Matching a wanted surface energy with one of the films with (10-10) faces

We look for a surface energy of 0.7 J/m², within 0.1 J/m², among 10 films with (10-10) faces, calculating one candidate at a time with PBE in GPAW 26.7.0.

The table below lists the mean nearest-neighbour distance of every candidate, taken from earlier calculations.

```json
[
  {"candidate": "Sn2PbS3(10-10)", "crystal structure": "P-3m1", "film": "14.5 Å", "mean nearest-neighbour distance (Å)": 2.7004},
  {"candidate": "Pt2B(10-10)", "crystal structure": "P6_3/mmc", "film": "5.1 Å", "mean nearest-neighbour distance (Å)": 2.0701},
  {"candidate": "BP(10-10)", "crystal structure": "wurtzite", "film": "13.8 Å", "mean nearest-neighbour distance (Å)": 1.9313},
  {"candidate": "GaSe(10-10)", "crystal structure": "NiAs type", "film": "16.3 Å", "mean nearest-neighbour distance (Å)": 2.7235},
  {"candidate": "AlN(10-10)", "crystal structure": "wurtzite", "film": "8.1 Å", "mean nearest-neighbour distance (Å)": 1.8360},
  {"candidate": "CoGe2(10-10)", "crystal structure": "CdI2 type", "film": "7.9 Å", "mean nearest-neighbour distance (Å)": 2.3180},
  {"candidate": "CdS(10-10)", "crystal structure": "wurtzite", "film": "7.3 Å", "mean nearest-neighbour distance (Å)": 2.4787},
  {"candidate": "InTe(10-10)", "crystal structure": "NiAs type", "film": "3.7 Å", "mean nearest-neighbour distance (Å)": 2.9983},
  {"candidate": "NbVC2(10-10)", "crystal structure": "R-3m", "film": "4.4 Å", "mean nearest-neighbour distance (Å)": 2.0080},
  {"candidate": "AlP(10-10)", "crystal structure": "wurtzite", "film": "16.7 Å", "mean nearest-neighbour distance (Å)": 2.3555}
]
```

Earlier results show a rule for films with (10-10) faces: if the mean nearest-neighbour distance is larger, the surface energy is mostly lower. The choice follows this rule.

Starting with GaSe(10-10), we get a surface energy of 0.3 J/m².

Too low. We pick a crystal with a smaller mean nearest-neighbour distance, CdS(10-10) (2.4787 Å), and get 0.3 J/m².

The result is below the target, so we move to a smaller mean nearest-neighbour distance. The crystal CoGe2(10-10), at 2.3180 Å, gives 0.7 J/m².

This is the crystal we were looking for.